In this example we have 13 crystals with the half-Heusler structure and want to find one whose maximum zone-centre phonon frequency without LO shift is 260.34 cm⁻¹, within 6.00 cm⁻¹. The maximum zone-centre phonon frequency without LO shift is calculated for one candidate at a time, using MACE-MPA-0 in MACE 0.3.16.

The volume per atom of each candidate is already known from earlier calculations, and the table below lists it.

| candidate | volume per atom (Å³) |
|---|---|
| KNaSe | 32.78 |
| TiCuMo | 17.60 |
| HfCoSi | 15.91 |
| NiGeC | 11.61 |
| LiTbSi | 20.45 |
| CeTeO | 26.26 |
| YAlAu | 24.50 |
| YPdSn | 25.02 |
| CeSO | 18.79 |
| CeSeO | 21.46 |
| TaPtSi | 17.62 |
| ScNiAs | 16.43 |
| ZrPdSn | 21.76 |

For crystals with the half-Heusler structure, earlier results suggest that a larger volume per atom usually goes together with a lower maximum zone-centre phonon frequency without LO shift. This gives us a useful hint about which candidate to try next.

Our first choice is ZrPdSn. Its maximum zone-centre phonon frequency without LO shift turns out to be 177.68 cm⁻¹. The result is too low. Following our rule, we turn to HfCoSi, which has a smaller volume per atom of 15.91 Å³, and obtain 286.11 cm⁻¹. Estimate by straight line: volume per atom ≈ 17.30 Å³. Next TiCuMo (17.60 Å³): 160.60 cm⁻¹. A linear estimate from the last two results gives a volume per atom of about 16.26 Å³. The closest remaining candidate is ScNiAs, at 16.43 Å³. The result is 258.97 cm⁻¹. With this result we have found the crystal we were after, and no further calculations are needed. In total, the search for 260.34 cm⁻¹ took four runs.